# Finding the thickness of a film with (010) faces that gives CaZnCd (Ima2) the wanted mean nearest-neighbour distance

We want to find the thickness of a film with (010) faces at which CaZnCd (Ima2) has a mean nearest-neighbour distance of 2.795 Å, within 0.002 Å. The runs are done with PET-OMAD-S in UPET 0.3.1. Keep in mind that calculations are available only at 4, 8, 12 and 16 Å, so the answer has to be one of these settings.

A first run at 8 Å gives 2.782 Å. The result falls short of the target. A second point is needed to see the trend, and at 4 Å we find 2.725 Å. We moved away from the target, so the next run is at 12 Å, in the opposite direction. It gives 2.788 Å. We moved in the right direction but fell short, so the next run is at 16 Å, further on. It gives 2.794 Å. This meets the target of 2.795 Å within the tolerance, so no further runs are needed.